For Si3GeO8 (Immm), we look for the pressure at which the lattice parameter b equals 5.940 Å to within 0.003 Å. Each run uses PBEsol in VASP 6.6.1. The setting can take the values 0, 2, 4, 6 and 8 GPa, and runs at intermediate settings are not possible.

A first run at 0 GPa yields 5.990 Å. So far the result is too high. It is known that pressure usually shortens the lattice parameters. This points to 4 GPa as the next setting, which yields 5.957 Å. A straight line through the last two runs reaches the target at about 6.1 GPa. The nearest available setting is 6 GPa, which gives 5.941 Å. With this, the target is met and the search is complete.

Below, the runs described above are listed in the sequence in which they were made.

| pressure (GPa) | b (Å) |
|---|---|
| 0 | 5.990 |
| 4 | 5.957 |
| 6 | 5.941 |